This search looks for the biaxial strain in the (110) plane at which the volume per atom of BaTiO3 (P4mm) hits 12.41 Å³ to within 0.02 Å³, using SOGGA as implemented in VASP. Runs are possible only at -2.4, -1.6, -0.8 and 0 %.

Our first setting is 0 %. It gives 12.54 Å³. The current result is too high. It helps to recall that stretching a crystal usually gives it more volume. Following that, we moved to -0.8 %, with a result of 12.40 Å³. That meets the target of 12.41 Å³ within the tolerance, so no further runs are needed.